Finding a crystal with a target formation energy among crystals of four elements

Among 11 crystals of four elements, I look for a formation energy of -2.6939 eV/atom within 0.0900 eV/atom. Each candidate is calculated in turn with PBEsol in Quantum ESPRESSO 7.5. Earlier calculations give the volume per atom for each candidate, as summarised below.

| candidate | structure | volume per atom (Å³) |
|---|---|---|
| Ti2AlGaO6 | R3 | 9.794 |
| Li2GaPTe | P4/mmm | 19.557 |
| ZnHgTeS | P3m1 | 26.648 |
| NaGeNO | R3m | 17.523 |
| ZnHgTeSe | P3m1 | 28.311 |
| ZrSiGe2O8 | Cmmm | 9.797 |
| LiIn2AgSe4 | I-4 | 26.505 |
| Al2Ga3InSb6 | P3m1 | 29.685 |
| MgCuNF | P3m1 | 13.287 |
| ZrTiPb2O6 | Pmm2 | 13.583 |
| ZrHf2CN2 | Pm | 11.816 |

Among crystals of four elements, a larger volume per atom has mostly gone with a higher formation energy in earlier results, and I rely on this to choose among the candidates.

ZnHgTeSe is calculated first and gives -0.3101 eV/atom. The value lies above the target, so I select Ti2AlGaO6, with a smaller volume per atom of 9.794 Å³. I find -2.6373 eV/atom. This crystal matches the target of -2.6939 eV/atom within the tolerance, so it is the one I was looking for. The search took two runs.